For MgCo6Ge6 (P6/mmm), the share of Ge replaced by Si is sought at which the density of states near the Fermi level equals 0.54 states/eV per atom within 0.01 states/eV per atom. All runs use LDA in CP2K 2026.2. The crystal structures had been relaxed with PBEsol before these calculations. Of all possible settings, only 0, 33.3, 66.7, 83.3 and 100 % are covered by calculations.

A first calculation at 0 % returns 0.58 states/eV per atom. Too high a value at the very first setting, which lies at one end of the range, leaves settings on one side only. Of these, 33.3 % is tried next and gives 0.54 states/eV per atom. With that, the result lies within the tolerance, and the search stops after two runs.